We look for the biaxial strain in the (001) plane at which ZnGa4CdO8 (F-43m) has a volume per atom of 10.73 Å³, within 0.02 Å³, using PBEsol in VASP. We can run the calculations at -4.5, -3, -1.5 and 0 %, and at no other settings.

Our first run is at 0 %. It yields 10.98 Å³. So far the result is too high, and stretching a crystal usually gives it more volume. That points to -3 % as the next setting. It gives 10.74 Å³. This meets the target of 10.73 Å³ within the tolerance, so no further runs are needed. In total the search took two runs.